### Setting the volume per atom of MnFePdPt (Cmmm) through the biaxial strain in the (001) plane

Calculations with PBEsol, carried out in VASP 6.6.1, are used to find the biaxial strain in the (001) plane at which MnFePdPt (Cmmm) has a volume per atom of 14.082 Å³, to within 0.040 Å³. At settings other than -2, -1, 0, +1 and +2 %, no runs could be done.

Starting at 0 %, one obtains 13.776 Å³. It is known that stretching a crystal usually gives it more volume. With the current value too low, the search therefore moves to +1 %, where the result is 13.967 Å³.

A straight line through the last two runs reaches the target at about +1.6 %. The nearest available setting is +2 %, which gives 14.168 Å³. The target of 14.082 Å³ falls between the results for +1 % and +2 %, two adjacent settings, and outside the tolerance of both. The result for +2 %, 14.168 Å³, is the closer. Connecting the two results by a straight line gives about +1.6 % as the point where the target is reached.